## Finding the pressure that gives Hf5Al2C3 (R-3m) a chosen mean nearest-neighbour distance

This section finds the pressure at which Hf5Al2C3 (R-3m) has a mean nearest-neighbour distance of 2.357 Å, within 0.003 Å. The runs use PET-OMAD-S in UPET. The calculations cover only the settings 0, 4, 8 and 12 GPa.

The first run, at 4 GPa, gives 2.374 Å. The next run uses 8 GPa and gives 2.356 Å. This choice follows from the last result, which was too high, and from the fact that pressure usually brings the atoms closer together. The result is close enough to the target. The search took two runs.